**A search for a target lattice parameter c of Cs4Ge3S3 (Fmm2) by adjusting the pressure**

At which pressure does the lattice parameter c of Cs4Ge3S3 (Fmm2) come to 15.07 Å, within 0.03 Å? This is answered with calculations using PBEsol in GPAW. The choice is limited to 0, 0.5, 1 and 1.5 GPa, because runs were possible only at these settings.

The search begins at 0 GPa, and the result there is 15.67 Å. Up to this point the value was too high. It is known that pressure usually shortens the lattice parameters, so the search moved to 0.5 GPa and obtained 15.43 Å. Going in the same direction, the next run is at 1.5 GPa, since the last step was not large enough. The result is 15.07 Å. This is within the tolerance, so the search ended after three runs.